The question is at which pressure the band gap of SrSnO3 (cubic perovskite) reaches 1.57 eV, to within 0.05 eV. Calculations with GPAW 26.7.0 at the LDA level are used to answer it. Before these calculations, the structures were relaxed using r2SCAN. Calculations are, however, available only at 0, 4, 8 and 16 GPa, so the answer must be drawn from these settings alone.

At 0 GPa, the calculation yields 1.24 eV. At the extreme setting tried first, the value came out too low. This leaves only the settings on one side of it, and of these 8 GPa is the next to be tried, yielding 1.81 eV. Drawing a straight line through the two most recent results, one expects the target at roughly 4.6 GPa. At 4 GPa, the nearest available setting, the value is 1.54 eV. This agrees with the target of 1.57 eV to within the tolerance, and the search ends after three runs.